### A screen of films that contain tin for a target ionisation energy

This entry searches 11 films that contain tin for an ionisation energy of 5.989 eV. A deviation of 0.100 eV is accepted. Each candidate is calculated in turn with PBEsol in VASP.

The table below lists one value per candidate. That value is the mean nearest-neighbour distance, taken from earlier calculations.

| candidate | crystal structure | film | mean nearest-neighbour distance (Å) |
|---|---|---|---|
| MgSnSb2(11-20) | R3m | 4.6 Å | 2.740 |
| MgSnN2(11-20) | P3m1 | 5.1 Å | 2.006 |
| ZnSn2O5(001) | Cmcm | 5.1 Å | 1.967 |
| SnS(010) | Pnma | 8.1 Å | 2.555 |
| TiSnO4(100) | I-4m2 | 7.7 Å | 1.916 |
| SnPb2Te2Se(100) | Imm2 | 4.4 Å | 2.863 |
| CdSnTeSe(11-20) | R3m | 8.5 Å | 2.728 |
| SnPbSeS(11-20) | R3m | 4.2 Å | 2.667 |
| BaSnS2(010) | P2_1/c | 6.0 Å | 2.671 |
| ZnSi2SnO6(001) | C2/c | 5.1 Å | 1.695 |
| Sn2TeS(010) | Cm | 8.5 Å | 2.725 |

Among films that contain tin, a larger mean nearest-neighbour distance mostly goes with a lower ionisation energy. This rule comes from earlier results. It is used to pick the next candidate. The first candidate is BaSnS2(010). Its ionisation energy comes out as 3.946 eV. The result falls short. Next comes TiSnO4(100), with a smaller mean nearest-neighbour distance of 1.916 Å. The calculation gives 7.148 eV. The value is too high. The search moves to a larger mean nearest-neighbour distance. For SnS(010), with 2.555 Å, the result is 5.136 eV. A result that is too low calls for a smaller mean nearest-neighbour distance. The candidate MgSnN2(11-20) has 2.006 Å. It yields 5.179 eV. The value is too low. The search moves to a smaller mean nearest-neighbour distance. For ZnSn2O5(001), with 1.967 Å, the result is 6.058 eV. This crystal meets the target of 5.989 eV. The search ends here.